The aim here is to find the biaxial strain in the (100) plane for which Ti2Pb4Sb2O13 (Imm2) has a strain normal to the plane of −0.748 %, to within 0.090 %. Calculations were carried out with UPET at the PET-OMat-S level. Runs are available at -1.5, -0.75, +0.75 and +1.5 % and at no other settings.

We began at −0.75 %, which yields 0.487 %. Because a crystal that is stretched in a plane usually gets thinner across it, a result that is too high points towards +0.75 %. The calculation at that setting gives −0.481 %. A linear estimate based on the last two points places the target near +1.16 %. We therefore ran at +1.5 %, the closest setting available, and obtained −0.931 %. No available setting meets the tolerance. The target, −0.748 %, lies between the results for the neighbouring settings +0.75 % and +1.5 %, of which +1.5 % comes closer, at −0.931 %. Interpolating linearly between them places the target at approximately +1.19 %.